# Finding the share of C replaced by Si at which C (diamond) reaches a target lattice parameter a

The lattice parameter a of C (diamond) depends on the share of C replaced by Si. Runs with MACE-MPA-0 in MACE 0.3.16 are used to find where it comes to 3.8767 Å, within 0.1000 Å. Runs can only be done at 0, 37.5, 50, 87.5 and 100 %. Nothing in between is available.

We start at 37.5 % and obtain 4.2264 Å. Too high so far, and one run alone gives no direction. At 87.5 %, the second run yields 5.1756 Å. Moving in the opposite direction, to 0 %, gives 3.5779 Å. No available setting meets the tolerance. The neighbours 0 % and 37.5 % bracket 3.8767 Å, and of these 0 % comes closest at 3.5779 Å. Linear interpolation puts the target near 17 %.